### Finding a crystal of the right formation energy among crystals that contain beryllium

The question is which of 10 crystals that contain beryllium has a formation energy of −3.029 eV/atom to within 0.090 eV/atom. The formation energy is obtained candidate by candidate from r2SCAN+D3(BJ) calculations in the unnamed plane-wave code. From earlier calculations, the volume per atom of each candidate is already known, and the values are listed below.

| candidate | volume per atom (Å³) |
|---|---|
| BeCu2GeSe4 (I-4) | 19.9 |
| BeCu2GeTe2Se2 (C2) | 22.5 |
| BeCu2GeTe3Se (P1) | 23.8 |
| BeCdSn2P4 (I-4) | 22.2 |
| BeCu2GeTe4 (I-4) | 25.1 |
| BeSnP2 (I-42d) | 19.6 |
| BeO (P4_2/mnm) | 7.0 |
| BeCu2GeTeSe3 (P1) | 21.2 |
| Na2Be2O3 (P2_1/c) | 8.8 |
| BeHg4Te4Se (R3m) | 31.1 |

Since earlier results for crystals that contain beryllium show that a larger volume per atom mostly comes with a higher formation energy, we choose the next candidate with this in mind.

BeSnP2 is calculated first, and its formation energy is −0.295 eV/atom. The result is too high, so we pick BeO, which has a smaller volume per atom of 7.0 Å³. Its calculation gives −2.980 eV/atom. This crystal satisfies the target of −3.029 eV/atom, which ends the search.